The question was at which biaxial strain in the (100) plane the in-plane stress of SrSnO3 (Imma) reached -5.9 GPa, within 0.8 GPa. It was answered with r2SCAN calculations in VASP 6.6.1. Runs were available for -2, -1, +1 and +2 %, and only for these.

The search began at -1 %, which gave -3.5 GPa. It is known that more stretching needs more tensile stress. With the value too high, -2 % was chosen next and gave -7.4 GPa. Neither -2 % nor -1 % gave a result within the tolerance, although the target of -5.9 GPa lay between their results and no available setting lay between them. The closest result was -7.4 GPa, for -2 %. A straight line between the two results reached the target at about -1.6 %.